Finding the strain along [11-20] under uniaxial stress at which Ti3Nb3Al2C4 (P3m1) reaches a given uniaxial stress

At which strain along [11-20] under uniaxial stress does the uniaxial stress of Ti3Nb3Al2C4 (P3m1) come to -3.15 GPa, within 0.60 GPa? This is found out here by a series of calculations with PBEsol, carried out in Quantum ESPRESSO. The choice of settings is limited, since a run can be set up only at -2, -1, +1 and +2 %.

The first run is made at -2 %, and a value of -6.64 GPa is obtained.

A value that is too low has been obtained. As more stretching needs more tensile stress, the next run is made at -1 %. This run yields -3.18 GPa.

The result is close enough to the target, -3.15 GPa, and no further runs are needed. In total, two runs were made.